The question is at which biaxial strain in the (001) plane the mean nearest-neighbour distance of BaHg (CsCl type) reaches 3.6557 Å, within 0.0030 Å. I answered it with PBE calculations in GPAW 26.7.0. We can only run at -1, 0, +1 and +2 %, which means the closest match among those is the best we can report.

The first run, at 0 %, gives 3.6471 Å.

The value so far is too low. Since stretching a crystal usually moves its atoms apart, the next setting to try is +2 %, which gave 3.6810 Å.

Between 0 % and +2 % the value crosses the target, so +1 % is next. It comes out at 3.6636 Å.

The target of 3.6557 Å falls between the results for 0 % and +1 %, two neighbouring settings, yet neither one is close enough. +1 % comes nearest at 3.6636 Å. Interpolating linearly between them puts the target at roughly +0.5 %.